## A screen of crystals of space group Pm that contain nitrogen for a chosen band gap

We search 12 crystals of space group Pm that contain nitrogen for one with a band gap of 2.844 eV to within 0.100 eV. Candidates are calculated one after another using LDA in Quantum ESPRESSO. Relaxation of the crystal structures had been carried out earlier, with r2SCAN. The table below lists the known mean atomic mass of every candidate.

```
candidate,mean atomic mass (u)
Ta2NbCN2,82.47
AlIn2BN4,40.43
Si3Sn3N8,39.46
AlGa2BN4,29.16
Ge2SiN4,32.77
HfGe2N4,54.25
Ge2SnN4,45.71
Hf3Ti2MoN6,67.60
Si5SnN8,26.51
Zr2HfMoC2N2,63.62
NbV2CN2,39.14
Al2Ga2PN3,33.30
```

Earlier results for crystals of space group Pm that contain nitrogen show a tendency for the band gap to be smaller when the mean atomic mass is higher. This is used to guide the selection.

Starting with Si5SnN8, we obtain a band gap of 3.014 eV. With the result above the target, we continue with AlGa2BN4, whose mean atomic mass is higher at 29.16 u. It gives 2.968 eV. The value exceeds the target, so we turn to a higher mean atomic mass and calculate Ge2SiN4 (32.77 u), which yields 2.901 eV. The search thus ends with this crystal, which meets the target within the tolerance.